The question addressed here is which share of As replaced by P brings the volume per atom of AlGaIn2As4 (Cm) to 23.39 Å³, to within 0.10 Å³, and it is answered by a series of PET-OMAD-S calculations with UPET. Only the settings 0, 25, 75 and 100 % are admissible in the runs, which means that the search proceeds over these values alone.

At 0 %, the starting point of the search, the result is 25.38 Å³. With the first run placed at the outermost setting and its result above the target, every remaining candidate lies on one side. The next step is 25 %, and it gives 24.70 Å³. A linear estimate based on the two latest runs puts the target near 73 %. Running at 75 %, the nearest available setting, we obtain 23.34 Å³. The target of 23.39 Å³ is thus met within the tolerance, which concludes the search.